The aim is to find, among 15 crystals that contain phosphorus, a crystal whose minimum optical phonon frequency equals 84.7 cm⁻¹ to within 5.0 cm⁻¹. Candidates are evaluated successively by PBEsol calculations with VASP 6.6.1.

For each candidate, the bulk modulus has been determined in earlier calculations. These values are collected below.

| candidate | structure | bulk modulus (GPa) |
|---|---|---|
| InBPN | P3m1 | 136.1 |
| AlInP2 | R3m | 75.9 |
| In2PN | P-4m2 | 91.2 |
| Al2GaSbP2 | Cm | 72.4 |
| Ga2InAsP2 | Cm | 73.1 |
| Ca3Ag3BiP2 | P-6 | 66.8 |
| AlGaIn3P5 | Imm2 | 73.6 |
| PtP2 | Pa-3 | 196.8 |
| GaIn2As2P | I-4m2 | 62.6 |
| InP | P4_2/mnm | 61.1 |
| Ir2P | antifluorite | 307.8 |
| ZrCoP | half-Heusler | 183.6 |
| Al3P2N | P3m1 | 102.4 |
| RbCdP | P4/nmm | 28.6 |
| BaZn2P2 | I4/mmm | 62.3 |

The choice of the next candidate is informed by earlier results for crystals that contain phosphorus, in which the minimum optical phonon frequency tends to be higher where the bulk modulus is higher.

The first candidate is Ca3Ag3BiP2, with a calculated minimum optical phonon frequency of 62.6 cm⁻¹. This result is too low, so a crystal with a higher bulk modulus is chosen next: In2PN, with a bulk modulus of 91.2 GPa. It gives 85.3 cm⁻¹. This crystal is therefore the one sought, and the search ends after two runs.